Which of 12 crystals of three elements has an entropy at 298 K of 47 J/(K·mol of atoms), within 1 J/(K·mol of atoms)? The entropy at 298 K is calculated for one candidate at a time with PBEsol in VASP.

The following table gives the mean nearest-neighbour distance of the candidates. The values come from earlier calculations.

```
candidate,structure,mean nearest-neighbour distance (Å)
RuOsSi2,P4/mmm,2.534
WSn3O8,Immm,2.017
Hf3SiO8,Immm,1.909
Ba2PI,R-3m,3.283
LiAlGe,half-Heusler,2.579
Ca3Tl2Cd,P-3m1,3.273
Ru4Si3Ge,R3,2.396
Ag2BrCl,P4/mmm,2.772
YPd2Pb,Heusler,2.937
YCuO2,P6_3/mmc,1.921
CdPtF6,R-3,1.984
Ti2RuMo,P4/mmm,2.661
```

Earlier results for crystals of three elements show that those with a larger mean nearest-neighbour distance mostly have a higher entropy at 298 K. This trend guides the choice of the next candidate.

For LiAlGe, the first candidate, the calculation yields 24 J/(K·mol of atoms).

The result falls short of the target. We therefore turn to Ba2PI, whose mean nearest-neighbour distance of 3.283 Å is larger. Its value is 47 J/(K·mol of atoms).

With this result the target is met within the tolerance. This crystal is the answer, and the search took two runs.